The task is to find the biaxial strain in the (001) plane at which CdSiGeSnO7 (P1) has a density of 5.088 g/cm³, within 0.009 g/cm³. The runs use PBE in VASP. At settings other than -2, -1, 0, +1 and +2 %, no runs are possible.

At 0 %, the first run gives 5.180 g/cm³. Next step: +2 %, chosen because the value is too high and stretching a crystal usually lowers its density. This run gives 5.092 g/cm³. Since this lies within the tolerance of the target value, no further runs are needed.